Calculations with PBEsol in VASP 6.6.1 tell us at which biaxial strain in the (0001) plane the volume per atom of InAlN2 (P3m1) equals 13.421 Å³ within 0.040 Å³. The available runs use 0, +1.5, +3 and +4.5 %, and nothing lies in between.

At 0 %, the first calculation yields 12.912 Å³.

So far the value is too low. We know that stretching a crystal usually gives it more volume. This points to +3 % as the next setting, and it yields 13.412 Å³. The search ends here, since the result matches 13.421 Å³ within the tolerance.